Target: a minimum direct gap of 1.925 eV within 0.100 eV, among 10 crystals that contain germanium. Each candidate was calculated individually with revTPSS using VASP. The mean nearest-neighbour distance of each candidate, taken from earlier calculations, is listed below.

| candidate | mean nearest-neighbour distance (Å) |
|---|---|
| Hf2GeSnO8 (Immm) | 1.9804 |
| TiGe2SnO6 (P4/mmm) | 2.1012 |
| SiGe (R-3m) | 2.3992 |
| Sc2HfGeO7 (Cm) | 1.8991 |
| HfSi2GeO8 (Pmmm) | 1.8491 |
| HfGeO4 (P-42_1m) | 1.9508 |
| Si11Ge3 (R3m) | 2.3663 |
| ZrHfGe2O8 (I-4) | 1.8634 |
| SiGe (Cm) | 2.3895 |
| SiGe3O8 (P2/m) | 1.8527 |

Earlier results for crystals that contain germanium show that those with a larger mean nearest-neighbour distance mostly have a smaller minimum direct gap. This trend guided the choice of candidates. The search starts with ZrHfGe2O8, which gives 4.111 eV. This is above the target, so a crystal with a larger mean nearest-neighbour distance was chosen next: Si11Ge3, whose mean nearest-neighbour distance is 2.3663 Å. It gives 1.035 eV. The result is too low. The next candidate, TiGe2SnO6, has a smaller mean nearest-neighbour distance (2.1012 Å) and gives 1.914 eV. The result matches the target of 1.925 eV within the tolerance, so this is the crystal sought.